### Finding a crystal with the required volume per atom among crystals of space group Cm

The volume per atom is to be 22.84 Å³, within 0.70 Å³, for one of 17 crystals of space group Cm. Candidates are calculated singly with AM05, using SIESTA 5.4.2. The mean atomic mass, already known for each candidate, is listed below.

| candidate | mean atomic mass (u) |
|---|---|
| Mg2SiSnO6 | 29 |
| LaTi2SbO6 | 45 |
| Si5Ge7 | 54 |
| ScAl2InO6 | 31 |
| GaAl3As4 | 56 |
| Sc3Ga2InN6 | 39 |
| TaNb2CN2 | 68 |
| Ga5AsP4 | 55 |
| GaIn5As6 | 91 |
| MgCd4O5 | 55 |
| YZrHfTi | 102 |
| Si3Ge5 | 56 |
| Ti3Mo3Si5 | 52 |
| Al5AsP4 | 33 |
| MgZnO2 | 30 |
| In5AsP4 | 77 |
| Si5Sn7 | 81 |

For crystals of space group Cm, earlier results show the volume per atom is mostly larger where the mean atomic mass is higher. That points the way. The calculation for Si3Ge5, taken first, gives 22.03 Å³. The value is too low. Moving to a higher mean atomic mass, TaNb2CN2 (68 u) gives 10.84 Å³. The result for TaNb2CN2 moved away from the target, against the rule of thumb, so the mean atomic mass is not all that counts. The search continues. Since the value falls short of the target, we choose a higher mean atomic mass: YZrHfTi (102 u), which gives 22.62 Å³. This crystal therefore meets the requirement, which ends the search.